**Setting the change in volume per atom of MnCoAs2 (Pmn2_1) by pressure**

This memo tracks a search on MnCoAs2 (Pmn2_1). The pressure is varied until the change in volume per atom is −5.03 % within 0.30 %. All runs use PBE in GPAW. The run grid is fixed at 4, 8, 12 and 16 GPa. Points between these settings cannot be run.

Run 1 at 12 GPa gives −7.12 %. Too low. The direction is not yet known. A probe at 16 GPa gives −8.95 %.

The last two points, joined by a straight line, hit the target near 7.4 GPa. Next run: 8 GPa. Result: −5.15 %. −5.15 % at 8 GPa is close enough to −5.03 %. The search ends after three runs.